Search over pressure for CsPbBr2Cl (P4/mmm). Target volume per atom: 39.44 Å³ within 0.20 Å³. Each run is a PBE calculation in GPAW 26.7.0. Calculations can be done for 0, 0.5, 1, 1.5 and 2 GPa and for no other settings.

The search starts at 0 GPa, which gives 41.32 Å³. The result is too high. From physics, pressure lowers the volume per atom. That points to 1 GPa as the next setting. 1 GPa gives 39.48 Å³. This lies within the tolerance. The search ends.